Among 13 crystals of four elements, I looked for one with a maximum zone-centre phonon frequency without LO shift of 754.8 cm⁻¹, give or take 40.0 cm⁻¹. Each candidate was calculated separately with PET-MAD-S 1.6 in UPET 0.3.1.

From earlier calculations we already know the volume per atom of every candidate:

| candidate | structure | volume per atom (Å³) |
|---|---|---|
| AlGaIn4Sb6 | P3m1 | 33.03 |
| Sr6SiSN2 | P4/mmm | 26.30 |
| In5SbAs3P | R3m | 29.07 |
| AlBSbN | R3m | 15.08 |
| Cd6Te2Se3S | C2/m | 24.37 |
| CuAuSnBi | P3m1 | 22.08 |
| Ca3Ag3BiP2 | P-6 | 21.99 |
| TaSi3Ge2C2 | Cmm2 | 15.66 |
| V2CuHO6 | R3 | 9.21 |
| Zn3As2S2Cl8 | C2/m | 27.86 |
| VInSi2O8 | I-4m2 | 10.14 |
| Na2Au2TeSe | P4mm | 23.63 |
| Zn3Cd2Te4Se | Imm2 | 29.82 |

Earlier results for crystals of four elements show that a larger volume per atom mostly goes with a lower maximum zone-centre phonon frequency without LO shift, so that's a useful guide for picking the next candidate.

The first candidate is AlGaIn4Sb6, and its maximum zone-centre phonon frequency without LO shift comes out at 309.7 cm⁻¹. The value falls short, so the search moves to a smaller volume per atom. Na2Au2TeSe, with 23.63 Å³, comes out at 162.5 cm⁻¹. Na2Au2TeSe went in the opposite direction to what the volume per atom suggested, so the volume per atom is only a rough guide. Since the result is below the target, I picked a crystal with a smaller volume per atom, VInSi2O8 with 10.14 Å³, and got 1073.8 cm⁻¹. A straight line through the last two results puts the target at a volume per atom of about 14.86 Å³. Of the candidates left, AlBSbN is closest (15.08 Å³), and it gives 846.4 cm⁻¹. A straight-line fit to the last two points suggests a volume per atom of about 17.07 Å³. That makes TaSi3Ge2C2 (15.66 Å³) the best remaining pick, and it comes out at 782.5 cm⁻¹. It's within the tolerance, so this is the one. Total: five runs.